Selection among crystals of two elements by minimum direct gap

Problem: from 10 crystals of two elements, find a crystal with a minimum direct gap of 1.793 eV (tolerance 0.200 eV). The minimum direct gap is computed with PBE in GPAW for one candidate at a time. All calculations used structures previously relaxed with PBEsol.

For all candidates the mean atomic mass is known in advance:

| candidate | structure | mean atomic mass (u) |
|---|---|---|
| AlAs | zinc blende | 51.0 |
| InP | zinc blende | 72.9 |
| Al2O3 | R-3c | 20.4 |
| Te4Se5 | P1 | 100.6 |
| MgTe | P6_3mc | 76.0 |
| SnO2 | I4_1/amd | 50.2 |
| SiO2 | C2/m | 20.0 |
| BAs | zinc blende | 42.9 |
| Li3Sb | Fm-3m | 35.6 |
| SiGe3 | P-4m2 | 61.5 |

For crystals of two elements, earlier results suggest that a higher mean atomic mass usually comes with a smaller minimum direct gap, so the choice follows that trend.

1. For InP, chosen first, the result is 0.713 eV.
2. The value is too low. Moving to a lower mean atomic mass, we calculate SiGe3, whose mean atomic mass is 61.5 u, and obtain 0.735 eV.
3. Since the value falls short of the target, we turn to a crystal with a lower mean atomic mass, SnO2 (50.2 u). Its result is 1.726 eV.

Since this value is within the tolerance of the target, the crystal is the one sought, found after three runs.